Among 11 crystals that contain aluminium, we seek one whose effective electron mass is 0.43 mₑ, within 0.03 mₑ. Calculations with PBEsol in Quantum ESPRESSO 7.5 check the candidates one at a time. For each candidate, the minimum direct gap comes from earlier calculations. They are listed here.

```
candidate   structure  minimum direct gap (eV)
Cs3AlF6         Fm-3m                      6.5
ScAl3In2N6       P31m                      2.3
LaScAl2O6         R32                      3.9
Al2GaSbAs2      I-4m2                      0.9
AlInBN3            Cm                      1.7
Al2GaIn3N6       P31m                      0.7
Al2InP3         I-4m2                      1.7
Y2ScAlO6          R-3                      4.4
Al2PN          Pmc2_1                      0.6
ScAl2GaO6          Cm                      3.8
ScAlGa2N4          Pm                      2.8
```

Earlier results give a useful hint, at least for crystals that contain aluminium. The minimum direct gaps and effective electron masses mostly move together. So a candidate with a larger minimum direct gap likely has a larger effective electron mass.

Al2PN comes first. It gives 0.24 mₑ. To bring the value up, we need a larger minimum direct gap. AlInBN3 has 1.7 eV and gives 0.31 mₑ. A linear estimate puts the ideal minimum direct gap at about 3.6 eV. Among those left, ScAl2GaO6 is nearest with 3.8 eV. It gives 0.43 mₑ. This is the crystal the search was looking for.